Screening crystals that contain silver for a given electronic permittivity

The task is to find, among 8 crystals that contain silver, one whose electronic permittivity is 3.84 to within 0.06. Each candidate is calculated in turn with r2SCAN+D4 in the unnamed plane-wave code. Keep in mind that the structures were not relaxed with the same method: the relaxation was done with r2SCAN. The following table gives the band gap for each candidate, as obtained in earlier calculations.

```
candidate,structure,band gap (eV)
CuAg2C3S3N3,Cm,2.38
CuAg2SeC3S2N3,Cm,2.25
CuAg2Se2C3SN3,Cm,2.16
CuAg2Se3C3N3,Cm,2.03
AlAgO2,R-3m,1.87
Ba2CuAgO3,Cm,1.89
Ba2Ag2O3,C2/m,2.14
AlGaAg2S4,I-4,2.04
```

Among crystals that contain silver, a larger band gap has mostly gone with a lower electronic permittivity in earlier results. This tells us where to look first.

The first candidate is CuAg2C3S3N3, and its electronic permittivity comes out as 3.74. To bring the result up, we pick a crystal with a smaller band gap, namely CuAg2SeC3S2N3 at 2.25 eV. The calculation gives 3.74. Too low. We therefore choose CuAg2Se2C3SN3, with a smaller band gap of 2.16 eV, and obtain 3.82. This result agrees with 3.84 within the tolerance, and the search ends with this crystal after three runs.